Which of the crystals of space group Pm-3m had the density we wanted

The question was which of 13 crystals of space group Pm-3m had a density of 2.397 g/cm³, within 0.200 g/cm³. We calculated the density one candidate at a time, with PBE in VASP 6.6.1.

The table below gave the mean atomic mass of each candidate, known before the search started.

| candidate | mean atomic mass (u) |
|---|---|
| Ca3HfI | 85.12 |
| Pb4O | 168.96 |
| CaB6 | 14.99 |
| Sn4F | 98.77 |
| Fe3PdC | 57.19 |
| Ge3BiN | 88.18 |
| Si3As2 | 46.82 |
| Ti3Al2 | 39.51 |
| SnPb3S4 | 108.57 |
| Mg3ScBr3 | 51.08 |
| PtP4 | 63.80 |
| Zn3AsN | 57.01 |
| Ca3CrSe4 | 61.01 |

For crystals of space group Pm-3m, earlier results suggested that when the mean atomic mass was higher, the density was mostly higher too. That steered the choice. We picked SnPb3S4 to start with, and it came out at 6.767 g/cm³. The value was too high. Next came CaB6, a crystal with a lower mean atomic mass (14.99 u), and it gave 2.441 g/cm³. That result met the target, and we were done after two runs.